Matching a desired work function within a set of single layers

To find a crystal among 11 single layers whose work function is 5.98 eV, within 0.05 eV, we run PBE+D3(BJ) calculations in GPAW for one candidate at a time.

The following table gives the mean nearest-neighbour distance of the candidates, as found in earlier calculations.

```
candidate  mean nearest-neighbour distance (Å)
MoSnSe3S                                 2.530
Nb3Br8                                   2.625
ZrTeSe                                   2.750
TiTe2                                    2.757
NbWSe2S2                                 2.463
Zr3TaSe8                                 2.646
NbWSn2S8                                 2.452
TiS2                                     2.417
TiSe2                                    2.549
ZrMo2S6                                  2.427
NbWO4                                    2.036
```

Earlier results for single layers show that those with a larger mean nearest-neighbour distance mostly have a smaller work function. This guides the choice of the next candidate.

1. We begin with NbWSn2S8, which gives 5.91 eV.
2. That falls short, so a crystal with a smaller mean nearest-neighbour distance is next. For ZrMo2S6, with a mean nearest-neighbour distance of 2.427 Å, we find 5.97 eV.

This is the crystal that was sought, so the search ends here.